For LiMg2Ag (Heusler), the share of Ag replaced by Ga required to bring the density to 3.63 g/cm³, within 0.04 g/cm³, was established by a series of PBE calculations with VASP. Only the settings 0, 25, 50, 75 and 100 % could be sampled in the calculations.

The first calculation, performed at 25 %, yielded 3.44 g/cm³.

As the result fell short of the target and one run does not indicate the direction, a second calculation was performed at 0 %, yielding 3.65 g/cm³.

The deviation from the target of 3.63 g/cm³ is smaller than the tolerance, and the search was stopped at this point.